Here the aim is to find, among 11 indium-doped crystals that contain phosphorus, one with a change in volume per atom of 1.698 %, within 0.070 %. The calculations use MACE-MPA-0 in MACE and cover one candidate at a time. Below, the distance to the site's neighbours of each candidate is given. All values stem from earlier calculations.

| candidate | crystal structure | defect | mean distance to neighbours (Å) |
|---|---|---|---|
| Ga6Sb2AsP3 | C2 | In-doped, cell of 36 atoms | 2.669 |
| Al3Ga3As4P2 | P3m1 | In-doped, cell of 36 atoms | 2.594 |
| AlGa3P4 | Amm2 | In-doped, cell of 32 atoms | 2.533 |
| CdSnP2 | R3m | In-doped, cell of 28 atoms | 2.623 |
| ZnCdGe2P4 | I-4 | In-doped, cell of 32 atoms | 2.580 |
| Al5GaAs2P4 | P3m1 | In-doped, cell of 48 atoms | 2.558 |
| GaBP2 | R3m | In-doped, cell of 28 atoms | 2.450 |
| GaP | zinc blende | In-doped, cell of 32 atoms | 2.538 |
| MgGeP2 | I-42d | In-doped, cell of 40 atoms | 2.592 |
| Pd5SnP | P4/mmm | In-doped, cell of 28 atoms | 2.883 |
| NaCdP | P6_3mc | In-doped, cell of 24 atoms | 2.679 |

Earlier work on indium-doped crystals that contain phosphorus gives a rule. A larger distance to the site's neighbours mostly means a smaller change in volume per atom. The search follows this rule.

The first candidate is In-doped ZnCdGe2P4. Its change in volume per atom comes out as 0.378 %.

The value is too low. So the search moves to a smaller distance to the site's neighbours. The next candidate is In-doped GaBP2 (2.450 Å), which gives 2.124 %.

By a linear estimate, the target needs a distance to the site's neighbours of about 2.482 Å. Among the remaining crystals, In-doped AlGa3P4 is closest (2.533 Å). It gives 1.663 %.

So this crystal meets the target of 1.698 %. The search stops.